# Crystals of space group R-3m screened for a target effective hole mass

Among 10 crystals of space group R-3m, one is sought with an effective hole mass of 0.26 mₑ, within 0.02 mₑ. Since each effective hole mass must be calculated with LDA in GPAW 26.7.0, the candidates are taken one by one. The table below lists the band gap of every candidate, taken from earlier calculations.

```
candidate  band gap (eV)
LiYSe2             1.218
LiYTe2             0.628
Ca2AsBr            1.121
KLaTe2             1.426
LiBiSe2            0.799
KScTe2             0.525
CsYS2              1.811
LiHF2              8.121
ZnGeN2             0.747
LiYS2              1.589
```

For crystals of space group R-3m, earlier results indicate that a larger band gap mostly goes with a larger effective hole mass, and the choice of candidates is guided by this.

For Ca2AsBr, taken first, the result is 0.52 mₑ. Too high. We move to a smaller band gap and take KScTe2, whose band gap is 0.525 eV. The result is 0.25 mₑ. With this value the target of 0.26 mₑ is met within the tolerance, and this crystal is taken as the one sought.